The task is to find which of 13 crystals that contain tin has a minimum optical phonon frequency of 34.98 cm⁻¹, within 3.00 cm⁻¹. The minimum optical phonon frequency is calculated for one candidate at a time, with PBEsol in GPAW 26.7.0. Earlier calculations give the volume per atom of each candidate. The table lists them.

```json
[
  {"candidate": "SiGe4Sn (Imm2)", "volume per atom (Å³)": 24.23},
  {"candidate": "Sr2HfSnO6 (C2/m)", "volume per atom (Å³)": 13.40},
  {"candidate": "CuAu3Sn4 (P-3m1)", "volume per atom (Å³)": 21.43},
  {"candidate": "BaSn5 (P6/mmm)", "volume per atom (Å³)": 28.96},
  {"candidate": "ZnAg2Sn (Heusler)", "volume per atom (Å³)": 18.19},
  {"candidate": "GeSnO4 (Cmmm)", "volume per atom (Å³)": 10.78},
  {"candidate": "ZnSnAsP (I2_12_12_1)", "volume per atom (Å³)": 23.58},
  {"candidate": "Hg2Sn (antifluorite)", "volume per atom (Å³)": 27.28},
  {"candidate": "Li2Sn (antifluorite)", "volume per atom (Å³)": 22.82},
  {"candidate": "SnPbSeS (P3m1)", "volume per atom (Å³)": 26.71},
  {"candidate": "InAu2Sn (P-6m2)", "volume per atom (Å³)": 22.05},
  {"candidate": "Rb2HgSnTe4 (I-42m)", "volume per atom (Å³)": 35.10},
  {"candidate": "Ge2SnTe3 (P3m1)", "volume per atom (Å³)": 27.68}
]
```

The candidates are crystals that contain tin. For such crystals that contain tin, earlier results link a larger volume per atom with a lower minimum optical phonon frequency in most cases. The choice relies on this link.

Sr2HfSnO6 is calculated first. Its minimum optical phonon frequency is 73.26 cm⁻¹.

That is too high. The next candidate has a larger volume per atom. It is ZnAg2Sn, with a volume per atom of 18.19 Å³. It gives 77.47 cm⁻¹.

For ZnAg2Sn, the value went the wrong way. The rule of thumb failed here. The volume per atom alone does not decide. The search continues. Since the value is too high, we choose InAu2Sn, whose volume per atom is larger, at 22.05 Å³. Its result is 58.44 cm⁻¹.

The last two results suggest, on a straight line, a volume per atom of about 26.81 Å³. The nearest candidate still open is SnPbSeS (26.71 Å³). Its result is 39.72 cm⁻¹.

A linear estimate from the last two results points to a volume per atom near 27.89 Å³. The closest candidate left is Ge2SnTe3, with 27.68 Å³. Its result is 54.17 cm⁻¹.

With Ge2SnTe3, the result drifted away from the target. So the volume per atom is only a rough guide. The search goes on. Since the value exceeded the target, the next candidate was chosen with a larger volume per atom. The calculation for BaSn5 (28.96 Å³) yielded 34.65 cm⁻¹.

The match is found. The search ends here, after six runs.